This section describes a search among 9 crystals of space group P1 for a band gap of 1.9 eV (tolerance 0.1 eV). Candidates were calculated sequentially with PBE in VASP.

The mean atomic mass of each candidate is already known and is listed below.

| candidate | mean atomic mass (u) |
|---|---|
| In2CdTe4 | 122 |
| Nb8As5P3 | 76 |
| AlIn3As2P2 | 73 |
| Ti3GeAs4O2 | 55 |
| Na7LiB4O10 | 17 |
| AlGa3In2As3P3 | 65 |
| TaNbAl2N4O2 | 42 |
| Li3VTe4O12 | 39 |
| MgZn3Si4N8 | 28 |

Among crystals of space group P1, a higher mean atomic mass has in earlier results mostly gone with a smaller band gap. The selection of candidates was guided accordingly. We began with Na7LiB4O10, obtaining a band gap of 3.7 eV. The value lies above the target. The next candidate, Ti3GeAs4O2, has a higher mean atomic mass of 55 u and yields 0.0 eV. Joining the last two points by a straight line suggests a mean atomic mass of roughly 35 u. We therefore calculated Li3VTe4O12 (39 u), the closest of those left, obtaining 1.9 eV. The calculation for Li3VTe4O12 yields 1.9 eV, satisfying the target. This concluded the search after three runs.